# Finding the share of Ge replaced by Si that gives ZnGeP2 (P-4m2) a chosen effective hole mass

The question is what share of Ge replaced by Si brings the effective hole mass of ZnGeP2 (P-4m2) to 0.19 mₑ, give or take 0.01 mₑ. It is settled by r2SCAN calculations in the unnamed code. No setting other than 0, 33.3, 66.7 and 100 % can be run.

First run at 66.7 %: the result is 0.27 mₑ.

Too high. The direction is not yet known, so a second run is made at 100 %. It gives 0.29 mₑ.

Further from the target than before. Reversing direction, the run at 0 % gives 0.19 mₑ.

That is within the tolerance, so the search ends here.